Task: among 10 crystals of space group P-6m2, find one with a Young's modulus of 44.6 GPa ± 6.0 GPa. Each candidate is calculated separately with SevenNet-l3i5 in SevenNet.

The candidates and their mean nearest-neighbour distances, as obtained in earlier calculations:

| candidate | mean nearest-neighbour distance (Å) |
|---|---|
| CrNi3 | 2.490 |
| Al2CuHgO4 | 1.960 |
| Ti2Se2O | 2.332 |
| Ta2Nb2CN3 | 2.228 |
| Sr2Cd5Ni5 | 2.692 |
| LaYAl6 | 2.869 |
| MgZrInC | 2.510 |
| TiPd4Ge | 2.592 |
| TiCo6SiGe5 | 2.394 |
| Ti6VSiC4 | 2.215 |

In earlier results for crystals of space group P-6m2, mean nearest-neighbour distances and Young's moduli mostly move in opposite directions: a larger mean nearest-neighbour distance, a lower Young's modulus. The selection follows this trend.

Al2CuHgO4 comes first and gives 129.5 GPa.

Too high, so next comes a crystal with a larger mean nearest-neighbour distance: Ti6VSiC4, at 2.215 Å. It gives 208.9 GPa.

Ti6VSiC4 gives a result further from the target than its mean nearest-neighbour distance would suggest. The mean nearest-neighbour distance is not all that counts, and the search goes on. Since that is too high, Sr2Cd5Ni5, with a larger mean nearest-neighbour distance of 2.692 Å, is next. Result: 58.3 GPa.

The result is above the target. We move to a larger mean nearest-neighbour distance and take LaYAl6 (2.869 Å), which gives 47.6 GPa.

This is the crystal that was looked for. Total: four runs.